Search over biaxial strain in the (001) plane for a target strain normal to the plane in Zn3CdTe2S2 (P-4m2)

At what biaxial strain in the (001) plane does the strain normal to the plane of Zn3CdTe2S2 (P-4m2) come to 1.1 %, within 0.2 %? To answer this, we carried out PBE calculations with Quantum ESPRESSO 7.5. Runs could be performed only at -1.6, -0.8, +0.8 and +1.6 %.

At -1.6 %, the first calculation yields 1.9 %. At this point the value is too high. It is known that a crystal that is stretched in a plane usually gets thinner across it. Following this, we chose +0.8 %, which gives -0.9 %. Fitting a straight line to the last two points gives an estimate of about -0.91 %. The next run is at the nearest available setting, -0.8 %, and gives 1.0 %. At -0.8 %, the result of 1.0 % lies within the tolerance, and the search ends after three runs.